## Finding the biaxial strain in the (0001) plane that gives Si5GeN8 (R-3m) the volume per atom we want

We run UPET with PET-OMat-S on Si5GeN8 (R-3m) and change the biaxial strain in the (0001) plane until the volume per atom lands on 8.564 Å³, within 0.020 Å³. We can only run calculations at -3, -2, -1 and 0 %, so those are the settings we have to work with.

Our first try is at 0 %, and it comes out at 8.717 Å³. Right now we are too high. Here the physics helps: stretching a crystal usually gives it more volume. That points us to -2 %, which gives 8.410 Å³. We take a linear estimate through the last two runs: about -1.0 %. The nearest available setting, -1 %, gives 8.562 Å³. We now hit 8.564 Å³ within the tolerance, which finishes the search after three runs.